For Co3Si (P6_3/mmc), which strain along [1-100] under uniaxial stress gives a volume per atom of 10.126 Å³? A result within 0.010 Å³ counts. We find out with r2SCAN+rVV10 in the unnamed plane-wave code. Only a fixed set of settings can be run: -3, -1.5, 0, +1.5 and +3 %.

We start at -3 %. The result is 9.915 Å³. The last value was too low. Since stretching a crystal usually gives it more volume, the right move is toward 0 %. The result there is 10.055 Å³. Draw a straight line through the last two results. It hits the target near +1.5 %. We run at +1.5 %, the closest setting we have, and get 10.131 Å³. Good, that is within the tolerance. No more runs are needed.